Among 11 crystals that contain carbon, we look for one with a density of 6.0 g/cm³ ± 0.3 g/cm³. Candidates are calculated one by one with r2SCAN in the unnamed plane-wave code. The mean atomic mass of each candidate is already known:

| candidate | mean atomic mass (u) |
|---|---|
| ScRh3C (Pm-3m) | 73.14 |
| Ta2CS (R-3m) | 101.49 |
| Ta2NbC3 (P-3m1) | 81.81 |
| TiTa2CN2 (P-6m2) | 74.97 |
| Ti2CN (P4/nmm) | 30.44 |
| TiVCN (P4mm) | 31.21 |
| ZrHf2C2N (P3m1) | 81.04 |
| Ge3SnC4 (C2/m) | 48.08 |
| TiVSiC (R3m) | 34.73 |
| Ti6AlGaC2 (P4/mmm) | 40.79 |
| NbAlWC (P6_3mc) | 78.93 |

In earlier results on crystals that contain carbon, the density was mostly higher for those with a higher mean atomic mass. This trend guides the choice.

We begin with NbAlWC. Its density comes out as 9.5 g/cm³. Since the value exceeds the target, we pick Ge3SnC4, with a lower mean atomic mass of 48.08 u. Its result is 6.0 g/cm³. With this result, the crystal fits the target of 6.0 g/cm³, and no further candidates are needed. The search took two runs.